**A target effective electron mass among crystals of four elements**

To find which of 13 crystals of four elements has an effective electron mass of 0.12 mₑ within 0.02 mₑ, we run PBEsol calculations in VASP 6.6.1, one candidate at a time. Before these calculations, all structures were relaxed with LDA.

Earlier calculations give the minimum direct gap of each candidate, as listed below.

```
candidate           minimum direct gap (eV)
BaSrHf2O6 (P4/mmm)                     3.86
Cs2In2Br3F3 (R3m)                      2.82
BaSrZr2O6 (P4/mmm)                     3.48
Sr2HfPbO6 (I4/m)                       2.70
YSc2In2N5 (Imm2)                       0.92
Cd2GeSnO6 (R3)                         1.62
YSc2Al2N5 (Imm2)                       0.81
AlGaInAs3 (P3m1)                       0.31
BaSrTi2O6 (P4/mmm)                     2.00
Mg2GeSnO6 (R3)                         3.63
YSc2Ga2N5 (Imm2)                       0.92
Zn3Cd2Se2S3 (R3m)                      0.80
AlGaAg2Te4 (I-4)                       0.77
```

The choice is guided by earlier results for crystals of four elements: those whose minimum direct gap is larger mostly have an effective electron mass that is larger.

The search opens with Mg2GeSnO6, and its effective electron mass is 0.32 mₑ.

That is too high, so we turn to a crystal with a smaller minimum direct gap: BaSrTi2O6, whose minimum direct gap is 2.00 eV. It gives 0.54 mₑ.

The outcome for BaSrTi2O6 runs against the rule of thumb, so the minimum direct gap cannot be all that matters. We proceed with the remaining candidates. With the result above the target, we try AlGaInAs3, whose minimum direct gap of 0.31 eV is smaller. Its result is 0.04 mₑ.

From a linear estimate based on the last two results, the target lies at a minimum direct gap of about 0.58 eV. Among those left, AlGaAg2Te4 is nearest (0.77 eV) and gives 0.08 mₑ.

Since the result is below the target, the next candidate should have a larger minimum direct gap. We pick YSc2In2N5 (0.92 eV), which gives 0.27 mₑ.

The last result is too high, which points to a crystal with a smaller minimum direct gap. For Zn3Cd2Se2S3, with 0.80 eV, we get 0.12 mₑ.

This crystal fits the target of 0.12 mₑ, which ends the search.